# Searching among crystals of space group I-4 that contain sulfur for a given electronic permittivity

Among 9 crystals of space group I-4 that contain sulfur, we look for one with an electronic permittivity of 5.090, within 0.040. The electronic permittivity is calculated with PBEsol in the unnamed plane-wave code for one candidate after another.

We start from values of band gap that were already calculated for every candidate:

```
candidate,band gap (eV)
GaAg2BS4,1.6
LiGaSnS4,2.2
NaGaSnS4,2.4
InPS4,2.2
Li2GaInS4,2.5
LiCdAgSiS4,1.7
Na2CuPS4,2.1
GeSnS4,2.0
Na2GaInS4,2.2
```

Earlier results for crystals of space group I-4 that contain sulfur show that those with a larger band gap mostly have a lower electronic permittivity. We use this to guide the choice.

We begin with InPS4, for which the calculation gives 5.995. This is too high, so we turn to a crystal with a larger band gap: Li2GaInS4, whose band gap is 2.5 eV. It gives 5.091. The result for Li2GaInS4, 5.091, meets the target. Two runs were needed in all.